### Finding a crystal with a wanted band gap on the k-point mesh among crystals of space group Imma

The question is which of 10 crystals of space group Imma has a band gap on the k-point mesh of 3.1 eV, within 0.1 eV. We calculate the band gap on the k-point mesh with PBE+U in VASP, one candidate at a time. Zero stands for any gap under 0.1 eV.

Below are the values of formation energy for all candidates, as obtained in earlier calculations.

| candidate | formation energy (eV/atom) |
|---|---|
| RbMnZnF6 | −2.828 |
| Na2VNiF7 | −2.942 |
| KCrFeF6 | −2.936 |
| RbMnHgF6 | −2.536 |
| CsVWO6 | −2.331 |
| RbVFeF6 | −3.027 |
| ZnCrNiO4 | −1.765 |
| Mn3TlF7 | −2.752 |
| CsScCoF6 | −3.416 |
| MnInCu2F7 | −2.181 |

Earlier results for crystals of space group Imma show that those with a higher formation energy mostly have a smaller band gap on the k-point mesh. We use this to guide the choice of candidates. The first candidate is MnInCu2F7, and its band gap on the k-point mesh comes out as 0.3 eV. This falls short of the target. A candidate with a lower formation energy is needed, and CsScCoF6, with a formation energy of −3.416 eV/atom, gives 3.4 eV. That is too high, so the next candidate should have a higher formation energy. We chose RbVFeF6, whose formation energy is −3.027 eV/atom, and it gives 2.2 eV. The search has ended without a match. Taken together, the results so far and the rule that guided the search place the wanted crystal at formation energy between −3.416 eV/atom and −3.027 eV/atom, but none of the untried candidates falls in that range. The nearest result came from CsScCoF6, at 3.4 eV.